Among 14 films with (10-10) faces, I wanted to find one with a surface energy of 0.280 J/m², allowing 0.070 J/m². Rather than calculating all of them, I computed the surface energy with PBE in VASP 6.6.1 for one candidate after another.

I begin with the mean nearest-neighbour distance of the candidates, known from earlier calculations and given in the table below.

| candidate | crystal structure | film | mean nearest-neighbour distance (Å) |
|---|---|---|---|
| CrAgO2(10-10) | R-3m | 4.4 Å | 1.94 |
| ZnPtSn2(10-10) | P-3m1 | 7.6 Å | 2.67 |
| TiTl2As2S6(10-10) | P-3 | 11.4 Å | 2.42 |
| AlInO3(10-10) | P6_3/mmc | 8.5 Å | 1.92 |
| CrTe(10-10) | NiAs type | 7.1 Å | 2.82 |
| LiZnSb(10-10) | P6_3mc | 15.5 Å | 2.67 |
| ZrAlNi(10-10) | P-62m | 17.9 Å | 2.57 |
| PtTe2(10-10) | CdI2 type | 14.0 Å | 2.68 |
| InAs(10-10) | wurtzite | 15.1 Å | 2.65 |
| Pb3Te2Se(10-10) | P-3m1 | 15.8 Å | 3.05 |
| AlGa2In3N6(10-10) | P31m | 15.2 Å | 1.97 |
| Zn3Si2GeN6(10-10) | P31m | 9.4 Å | 1.79 |
| Ti3CN2(10-10) | P-3m1 | 10.5 Å | 2.02 |
| Mg4PBr5(10-10) | P-62m | 6.8 Å | 2.54 |

Among films with (10-10) faces, a larger mean nearest-neighbour distance has mostly gone together with a lower surface energy in earlier results, and I let this guide my choice. I began with Zn3Si2GeN6(10-10), for which the surface energy comes out as 1.031 J/m². This is too high, so I turned to a crystal with a larger mean nearest-neighbour distance: Ti3CN2(10-10), whose mean nearest-neighbour distance is 2.02 Å. It gives 2.944 J/m². Against the tendency I had assumed, Ti3CN2(10-10) moves the value away from the target. This shows that the mean nearest-neighbour distance does not determine everything. The search continues. As the value is too high, I went on to Pb3Te2Se(10-10), whose mean nearest-neighbour distance of 3.05 Å is larger. The calculation gives 0.304 J/m². That matches the target of 0.280 J/m², and the search among the crystals is complete.